Here we search for the biaxial strain in the (001) plane at which the minimum direct gap of AlB2N3 (P-4m2) equals 3.920 eV to within 0.010 eV, using r2SCAN in VASP. The workflow supports runs at 0, +0.5, +1 and +1.5 % and at no other settings.

The first run, at +1 %, gives 3.810 eV. That is too low, and one run does not tell us which way to go, so we try a second run at +1.5 %. It gives 3.722 eV. From a straight line through the two latest points, the target should lie near +0.38 %. At +0.5 %, the nearest available setting, we get 3.879 eV. The direction was right, the distance too short. A run further along at 0 % gives 3.922 eV. With that, the result is within the tolerance and the search is done. An interpolation between the runs suggests that exactly 3.920 eV corresponds to about +0.023 %.